Goal: which of 15 crystals that contain indium has a minimum direct gap of 1.93 eV, within 0.20 eV? Minimum direct gap calculated one candidate at a time, with HSE06 in VASP. Note on geometry. Relaxed earlier with PBEsol, a different method.

Each candidate's mean atomic mass is already available. Here it is.

<table>
<tr><th>candidate</th><th>structure</th><th>mean atomic mass (u)</th></tr>
<tr><td>GaInAu2S4</td><td>P222_1</td><td>88.34</td></tr>
<tr><td>ScInN2</td><td>Cm</td><td>46.95</td></tr>
<tr><td>GaIn7N8</td><td>P3m1</td><td>61.59</td></tr>
<tr><td>Ga2InBiO6</td><td>P-3m1</td><td>55.92</td></tr>
<tr><td>InBPN</td><td>P3m1</td><td>42.65</td></tr>
<tr><td>CuInS2</td><td>P6_3/mmc</td><td>60.62</td></tr>
<tr><td>Ga2InP3</td><td>I-4m2</td><td>57.86</td></tr>
<tr><td>ScIn2N3</td><td>P3m1</td><td>52.77</td></tr>
<tr><td>YInO3</td><td>R32</td><td>50.34</td></tr>
<tr><td>InSb</td><td>wurtzite</td><td>118.29</td></tr>
<tr><td>YInN2</td><td>Pm</td><td>57.94</td></tr>
<tr><td>YSc2In3N6</td><td>C2/m</td><td>50.61</td></tr>
<tr><td>InB3N4</td><td>P-43m</td><td>25.41</td></tr>
<tr><td>YScInN3</td><td>Imm2</td><td>48.45</td></tr>
<tr><td>ScInO3</td><td>R-3</td><td>41.55</td></tr>
</table>

Among crystals that contain indium, earlier results link a higher mean atomic mass to a smaller minimum direct gap in most cases. The choice follows this.

Began with GaInAu2S4, which gives 0.60 eV.

This is below the target, so a crystal with a lower mean atomic mass is next: GaIn7N8, with 61.59 u. It gives 0.85 eV.

Too low a result points to a lower mean atomic mass, and ScInN2, at 46.95 u, is calculated next, yielding 2.05 eV.

This crystal is the one we wanted. Search done after three runs.